For SiC (P6_3mc), the biaxial strain in the (0001) plane is sought at which the band gap equals 1.659 eV within a tolerance of 0.008 eV. The calculations use PBEsol in the unnamed plane-wave code. At settings other than 0, +1, +2 and +3 %, no runs could be done.

The first run, at +3 %, gives 1.496 eV. The first run was made at one end of the available range of settings, and its value was too low. Only settings on one side therefore remain, and the next run, at +1 %, gives 1.621 eV. Drawing a straight line through the two most recent results gives an estimate of about +0.4 %. At the nearest available setting, 0 %, the value is 1.661 eV. With this value the tolerance is met, and the search is complete.